Crystals that contain indium screened for a prescribed transverse speed of sound

A transverse speed of sound of 4.080 km/s, within 0.100 km/s, is the target of this search among 13 crystals that contain indium. For each candidate, the transverse speed of sound is obtained from a separate PET-OMat-S calculation in UPET 0.3.1.

Before the search, the mean atomic mass of each candidate is already available, as shown in the following table.

```
candidate     structure  mean atomic mass (u)
InCuAuSb           P3m1                124.27
AlInFe4B4          Cmmm                 40.84
ScInN2             Amm2                 46.95
Al2In4P3N3         P3m1                 54.02
Ga2In4Sb3As3      P-4m2                 99.06
YSc2InN4           P2/m                 43.71
Ga3In4Sb4As3         Cm                 98.59
AlGaIn2Se3S3         P1                 65.94
Sc7InN8            R-3m                 33.85
InNiCu2          P4/mmm                 75.15
InCuSe2            C2/m                 84.08
ScAl2In2N5         C2/m                 39.86
In3As2P            Imm2                 87.55
```

The choice of candidates is guided by earlier results for crystals that contain indium, in which a higher mean atomic mass mostly goes with a lower transverse speed of sound.

A first calculation is made for InCuSe2, yielding 1.737 km/s. The last result falls short of the target. A candidate with a lower mean atomic mass is therefore calculated: Sc7InN8 (33.85 u), which yields 5.287 km/s. A linear estimate from the last two results places the target near a mean atomic mass of 50.93 u. The closest remaining candidate is Al2In4P3N3, at 54.02 u, which yields 2.533 km/s. From the last two results, a linear estimate points to a mean atomic mass of roughly 42.69 u. Among those left, YSc2InN4 is closest with 43.71 u. It returns 4.388 km/s. Drawing a straight line through the last two points, the target should sit near a mean atomic mass of 45.42 u. ScInN2 is nearest among those left, with 46.95 u, and comes out at 4.132 km/s. The target is thereby met within the tolerance, and this crystal is taken as the one looked for.